The search looked for an ionisation energy of 5.326 eV, within 0.200 eV, among 11 films with (001) faces that contain nitrogen. Each candidate was calculated in turn in GPAW at the PBEsol level.

Values of band gap from earlier calculations were available for all candidates and are given below.

```json
[
  {"candidate": "Ca3AsN(001)", "crystal structure": "Pnma", "film": "6.6 Å", "band gap (eV)": 0.585},
  {"candidate": "Sc2InN3(001)", "crystal structure": "Immm", "film": "14.4 Å", "band gap (eV)": 0.305},
  {"candidate": "Ta3N5(001)", "crystal structure": "Cmcm", "film": "5.1 Å", "band gap (eV)": 0.730},
  {"candidate": "NbNO(001)", "crystal structure": "P2_1/c", "film": "10.2 Å", "band gap (eV)": 1.559},
  {"candidate": "LiMgN(001)", "crystal structure": "Pnma", "film": "10.0 Å", "band gap (eV)": 0.459},
  {"candidate": "Sc2Al3N5(001)", "crystal structure": "–", "film": "10 Å, Sc at the surface", "band gap (eV)": 0.338},
  {"candidate": "SiGeN2O(001)", "crystal structure": "P2_1", "film": "14.4 Å", "band gap (eV)": 2.791},
  {"candidate": "Ta2NbN5(001)", "crystal structure": "–", "film": "10 Å, Nb at the surface", "band gap (eV)": 1.169},
  {"candidate": "Si2GeN4(001)", "crystal structure": "P2_1/m", "film": "13.6 Å", "band gap (eV)": 3.150},
  {"candidate": "YWN3(001)", "crystal structure": "C2/c", "film": "8.7 Å", "band gap (eV)": 1.579},
  {"candidate": "ScInN2(001)", "crystal structure": "I4_1/amd", "film": "9.1 Å", "band gap (eV)": 0.237}
]
```

The search was guided by a trend seen earlier for films with (001) faces that contain nitrogen: where the band gap was larger, the ionisation energy was mostly higher as well.

The calculation for LiMgN(001), the starting candidate, gave 2.898 eV.

The result was too low, so a crystal with a larger band gap was taken next: YWN3(001), whose band gap is 1.579 eV. It gave 5.626 eV.

A straight line through the last two results put the target at a band gap of about 1.456 eV. Of the remaining candidates, NbNO(001) came nearest, at 1.559 eV, and it gave 6.902 eV.

Against expectation, NbNO(001) moved the result away from the target, showing that the band gap did not settle the matter. To bring the value down, Ta3N5(001) was calculated next, its band gap being 0.730 eV and thus smaller. The result was 5.212 eV.

This crystal matched the target of 5.326 eV, and the search was ended after four runs.